The question here is which of 9 crystals of space group C2/m has a static permittivity of 24.21 to within 1.00. We calculate the static permittivity candidate by candidate with r2SCAN+D3(BJ)-ATM, using the unnamed plane-wave code. For reference, the table below lists the band gap of each candidate, taken from earlier calculations.

```
candidate  band gap (eV)
ZnCd2C3N6           2.73
Nb2O5               2.72
CaC2                2.59
Sr4TiSnO8           3.68
Y2InCu3O6           2.20
Sc4InN5             1.10
AlCl3               5.86
Sc4AlN5             0.59
BaC2                2.41
```

Among crystals of space group C2/m, a larger band gap has mostly gone together with a lower static permittivity in earlier results. This trend guides which candidate we try next. First in line is AlCl3. Its static permittivity is 5.37. To bring the result up, we pick a crystal with a smaller band gap, namely Sr4TiSnO8 (3.68 eV), and obtain 24.00. This is within the tolerance of the target value, so this crystal is the one we were looking for, found after two runs.